At which pressure does the density of Li2CuCl3 (P-3m1) reach 3.465 g/cm³, within 0.020 g/cm³? Calculations with PBEsol in GPAW answer this question. Runs are restricted to 0, 3, 6 and 9 GPa, and no intermediate settings can be computed.

With the first setting, 0 GPa, the value is 3.134 g/cm³. It is known that pressure raises the density. As the current value is too low, the next setting is 3 GPa, and it gives 3.321 g/cm³.

From a linear estimate through the last two runs, the target lies at about 5.3 GPa. The closest setting, 6 GPa, gives 3.479 g/cm³. With this, the search is complete after three runs.